### Screening of crystals that contain copper for a target band gap

To identify which of 11 crystals that contain copper reaches a band gap of 1.237 eV within 0.060 eV, the band gap is calculated candidate by candidate with HSE06 as implemented in VASP. Earlier calculations provide the mean nearest-neighbour distance for each candidate, as summarized below.

```
candidate        structure  mean nearest-neighbour distance (Å)
Al2Cu         antifluorite                                2.493
InCd2CuSe4           I-42m                                2.534
BeCu2GeTeSe3            P1                                2.331
HfCd2Cu4SnS8          Amm2                                2.378
CdCu2SiTe4            Aem2                                2.586
InCuTeS                 Cc                                2.452
Sc2CuAgO4             P2/m                                1.987
CaCu2GeSe2S2            C2                                2.347
ZnCu2GeS4             Aem2                                2.261
Sc2CuAgS4              I-4                                2.409
GaCuS2                R-3m                                2.222
```

Earlier results for crystals that contain copper show that those with a larger mean nearest-neighbour distance mostly have a smaller band gap. This trend was used to guide the choice of candidates.

The search is begun with InCd2CuSe4, giving 1.069 eV. The value is too low, and Al2Cu, having a smaller mean nearest-neighbour distance of 2.493 Å, is therefore examined. It gives 0.000 eV. The result for Al2Cu moved away from the target, contrary to the rule of thumb, so the mean nearest-neighbour distance alone does not decide the outcome. The search is nevertheless continued. To raise the result, a crystal with a smaller mean nearest-neighbour distance is selected: ZnCu2GeS4 (2.261 Å). Its calculation yields 1.763 eV. From a straight line through the last two points, the target is expected near a mean nearest-neighbour distance of 2.330 Å. Among those remaining, BeCu2GeTeSe3 (2.331 Å) is nearest, and its calculation gives 1.230 eV. The target of 1.237 eV is reached within the tolerance, and the search was completed after four runs with this crystal.